# How the biaxial strain in the (001) plane changes the in-plane stress of Pb4TeSe2S (C2/m)

Our task concerns Pb4TeSe2S (C2/m). We look for the biaxial strain in the (001) plane at which its in-plane stress is -1.2 GPa, within 0.1 GPa. The calculations use PET-OMAD-S and run in UPET. Only the following settings can be chosen for a run: -1.5, -0.75, +0.75 and +1.5 %.

Let us start with +0.75 %. The result is 0.6 GPa. The current value is too high. Here the physics helps, since more stretching needs more tensile stress. The next setting is therefore -0.75 %. It gives -0.6 GPa.

Draw a straight line through the last two runs. It reaches the target at about -1.50 %. The nearest available setting is -1.5 %, which gives -1.2 GPa. The result is close enough to the target of -1.2 GPa. We can stop the search now.